# ZnBeS2 (P3m1): adjusting biaxial strain in the (0001) plane to obtain a required mean nearest-neighbour distance

The mean nearest-neighbour distance of ZnBeS2 (P3m1) is to be brought to 2.1679 Å, within 0.0020 Å, by adjusting the biaxial strain in the (0001) plane. All runs use PBEsol in VASP. The runs were restricted to -3, -1.5, 0, +1.5 and +3 %, and no other settings can be evaluated.

Starting at 0 %, the value obtained is 2.1564 Å. At this stage the result is too low. It is known that stretching a crystal usually moves its atoms apart. The search therefore moves to +3 %, where the value is 2.1786 Å. On a linear estimate from the last two runs, about +1.6 % is required. The run at +1.5 %, closest to this, gives 2.1674 Å. The search is complete after three runs: +1.5 % gives 2.1674 Å, meeting the target.